The shear modulus of crystals of space group I4/mmm: a search for a given value

This search aimed to find, among 10 crystals of space group I4/mmm, one whose shear modulus came within 4 GPa of 51 GPa. Each candidate was calculated in turn with MACE-MPA-0 using MACE.

The volume per atom of each candidate was already known from earlier calculations and is listed below.

```
candidate     volume per atom (Å³)
Pt3Re                         15.2
Zr2N2O                        18.3
CsRb5Br2O2                    35.2
InAuSn                        24.2
Sr3Ga2O6                      14.1
TaMo2                         16.4
Ta8Pd                         18.0
RbLaBi                        42.9
Ni3Pt5Si8Ge8                  16.6
Fe2Ni3Pt2                     12.8
```

Among crystals of space group I4/mmm, earlier results had shown that a larger volume per atom was mostly accompanied by a lower shear modulus. I used this to choose the next candidate.

1. The first candidate was InAuSn, whose shear modulus came out as 6 GPa.
2. Since the result was too low, the next candidate was chosen with a smaller volume per atom. This was Sr3Ga2O6 (14.1 Å³), which gave 53 GPa.

The search therefore ended with this crystal, which came within the tolerance of the target.